This search determines the biaxial strain in the (0001) plane that brings the density of InSe (P-6m2) to 5.485 g/cm³ (tolerance 0.020 g/cm³). Each run is an r2SCAN+D3(BJ) calculation in VASP. Runs are available only at -1.2, 0, +1.2 and +2.4 %.

Run 1 at 0 %: 5.441 g/cm³.

The result so far is too low. Since stretching a crystal usually lowers its density, the next run uses -1.2 %, which gives 5.526 g/cm³.

The search ends without a match. Results for -1.2 % and 0 %, adjacent settings, lie on either side of 5.485 g/cm³, both outside the tolerance. The nearest is -1.2 % at 5.526 g/cm³. Interpolating linearly gives about -0.6 %.